### NbAs (I4_1md): finding the biaxial strain in the (100) plane that gives the wanted mean nearest-neighbour distance

This entry records a search over biaxial strain in the (100) plane for NbAs (I4_1md). The target is a mean nearest-neighbour distance of 2.6237 Å, within 0.0030 Å, and each run is a PBE calculation in CP2K 2026.2. The available runs cover -3, -1.5, 0, +1.5 and +3 % and nothing in between.

The first run, at 0 %, gives 2.6383 Å. At this point the value was too high, and it is known that stretching a crystal usually moves its atoms apart. Following that, I tried -3 %, which gave 2.6113 Å. Drawing a straight line through the last two results puts the target at about -1.6 %. At -1.5 %, the nearest setting I can use, the result is 2.6243 Å. That is within the tolerance, so I ended the search here after three runs.